# Finding the share of Cd replaced by Hg that sets the maximum zone-centre vibration frequency of CdNi2Pb (P-6m2)

At what share of Cd replaced by Hg does the maximum zone-centre vibration frequency of CdNi2Pb (P-6m2) reach 220.90 cm⁻¹, to within 0.60 cm⁻¹? We answer this with calculations using PET-OMat-S in UPET 0.3.1. Only the settings 0, 33.3, 66.7 and 100 % can be computed. Intermediate values are not available.

At 66.7 % the calculation gives 216.96 cm⁻¹. The value is below the target. One run alone does not show the direction to move in, so we try 33.3 % next and obtain 221.29 cm⁻¹. With 221.29 cm⁻¹ at 33.3 %, the target of 220.90 cm⁻¹ is met. In total two runs were needed. By interpolation between the runs made, the value would equal 220.90 cm⁻¹ at roughly 36.3 %.